Task: among 13 crystals that contain germanium, find one with a mean nearest-neighbour distance of 1.8751 Å, within 0.0300 Å. I compute one candidate at a time, using PET-MAD-S 1.6+D3(BJ) in UPET.

Each candidate with its known mean atomic mass:

```
candidate,structure,mean atomic mass (u)
SiGe4SnN8,Pm,39.2
GaTlGe2Te2,R3m,112.4
Mg2Ag4Ge2Te7S,P1,96.9
Si2GeSnO8,Cmmm,31.3
Ru4Ge3Pb,R3,103.7
SiGe5N8,R-3m,35.9
Hf3GeO8,C2/m,61.3
SiGe2Pb3C6,P31m,72.3
SiGeO4,Cmmm,27.5
GeBiTe3,P-31m,132.9
Si2GeC,I-42d,35.2
Si3GeC4,P3m1,25.6
Si2GeN4,P2_1/m,26.4
```

For crystals that contain germanium, I know from earlier results that the mean nearest-neighbour distance is mostly larger when the mean atomic mass is higher. I pick candidates accordingly.

I begin with SiGeO4 and get a mean nearest-neighbour distance of 1.7997 Å.

Below target. The next choice is SiGe5N8, with a higher mean atomic mass of 35.9 u, giving 1.8938 Å.

That is the crystal sought. I needed two runs to find it.